The question is which of 14 crystals of space group Pmma has an effective electron mass of 0.36 mₑ, within 0.02 mₑ. It is answered by calculating the effective electron mass of the candidates one by one, with r2SCAN in VASP 6.6.1.

Before the search is started, the known values of band gap for the candidates are listed, taken from earlier calculations.

| candidate | band gap (eV) |
|---|---|
| HfSiO4 | 4.81 |
| BaSrZr2O6 | 3.92 |
| LuZrNO2 | 1.44 |
| BaSrPb2O6 | 0.48 |
| SrCaSn2O6 | 2.74 |
| ZrSiO4 | 4.64 |
| YHfNO2 | 1.30 |
| AgHgSCl | 1.68 |
| AgHgSI | 1.58 |
| Sr2SiGeO6 | 1.70 |
| Li2BiSbO4 | 0.67 |
| ZnCdSnO4 | 1.06 |
| LaYAl2O6 | 4.49 |
| LuHfNO2 | 1.49 |

Earlier results for crystals of space group Pmma show that those with a larger band gap mostly have a larger effective electron mass. This is used to guide the choice of the next candidate.

The calculation is first made for BaSrZr2O6, giving 0.59 mₑ. The result lies above the target. For this reason Sr2SiGeO6 is taken next, as its band gap is smaller (1.70 eV). A value of 0.27 mₑ is obtained. By a linear estimate through the last two points, a band gap of about 2.32 eV would be needed. Of the candidates not yet calculated, SrCaSn2O6 comes nearest, at 2.74 eV, and its result is 0.36 mₑ. The crystal that was sought has thus been found.